### Tuning the density of Sr2SnO4 (I4/mmm) by varying the biaxial strain in the (001) plane

To find the biaxial strain in the (001) plane at which Sr2SnO4 (I4/mmm) has a density of 5.70 g/cm³ (within 0.01 g/cm³), I ran PBEsol calculations in VASP. Runs are restricted to the following settings: -0.5, 0, +0.5 and +1 %.

A first calculation at 0 % returns 5.73 g/cm³. So far the value is too high. The next setting follows from the fact that stretching a crystal usually lowers its density, which points to +0.5 %. Its result is 5.70 g/cm³. That meets the target within the tolerance, and the search ends there.